For Fe5Ni3Pt2 (P4/mmm), where does the density hit 11.39 g/cm³, to within 0.01 g/cm³, as we vary the biaxial strain in the (001) plane? We find out with PET-OMat-S in UPET 0.3.1. Keep in mind, though, that runs are possible at -1, -0.5, 0, +0.5 and +1 % and nowhere in between.

First we try 0 %. That gives 11.48 g/cm³.

The value so far is too high, and since stretching a crystal usually lowers its density, the next setting to try is +1 %, which gives 11.38 g/cm³.

This lands close enough to 11.39 g/cm³, so we are done after two runs.